Let's find the strain along [001] under uniaxial stress at which the density of Mn2TeSe (P4/mmm) hits 5.79 g/cm³, within 0.01 g/cm³. We use UPET with PET-OMat-S for each run. The list of possible settings is short: -3, -1.5, 0, +1.5 and +3 %. Nothing outside that list can be run.

The first run is at 0 %, and it gives 5.89 g/cm³.

The result is too high. It helps to recall that stretching a crystal usually lowers its density. Following that, we try +3 %, which gives 5.79 g/cm³. Close enough, so no further runs are needed.